A crystal with a given band gap among crystals of space group I-4m2

Goal: a band gap of 5.786 eV, within 0.100 eV, among 12 crystals of space group I-4m2. Candidates are calculated singly with PBE0@PBE in GPAW. Before these calculations, all structures were relaxed with a different method, PBEsol.

The mean atomic mass of each candidate is already known and is listed below.

| candidate | mean atomic mass (u) |
|---|---|
| Al2InP3 | 43.6 |
| YTaO4 | 55.6 |
| GaIn2P3 | 65.4 |
| Al3Sb2P | 59.2 |
| TaAlO4 | 45.3 |
| Mg3Se2S | 43.8 |
| ZnCd2Te3 | 112.2 |
| TaNbB2O8 | 35.3 |
| ZnCd2Se3 | 87.9 |
| ZnCd2S3 | 64.4 |
| AlIn2Sb3 | 103.7 |
| Cd3SeS2 | 80.1 |

Among crystals of space group I-4m2, a higher mean atomic mass mostly goes with a smaller band gap, as earlier results show. The search uses this to pick candidates.

1. Starting with GaIn2P3, the band gap comes out as 2.290 eV.
2. The value falls short of the target. A crystal with a lower mean atomic mass is next, TaNbB2O8 with 35.3 u, and it gives 5.805 eV.

The match is within the tolerance, so the search over crystals is complete.